For GaS (single layer), we search for the biaxial strain in its plane that gives an ionisation energy of 6.17 eV within 0.01 eV. The calculations use PBE in GPAW. The available settings are 0, +1.2, +2.4 and +3.6 %, and no others.

The search begins at +2.4 %, where the result is 6.11 eV. To find the direction from a value that is too low, we add a run at +1.2 %, which yields 6.17 eV. The value falls within the tolerance, and the search concludes here.